This search asks at which strain along [0001] under uniaxial stress the mean nearest-neighbour distance of Co3Ge2 (P-6m2) reaches 2.301 Å, within 0.002 Å. PBEsol calculations in GPAW answer it. Runs exist only at the following settings: -1.5, -0.75, 0, +0.75 and +1.5 %.

We start at 0 % and obtain 2.308 Å. Because the value is too high and stretching a crystal usually moves its atoms apart, the search chooses -0.75 % next. That run returns 2.300 Å. This lies within the tolerance, so the search stops.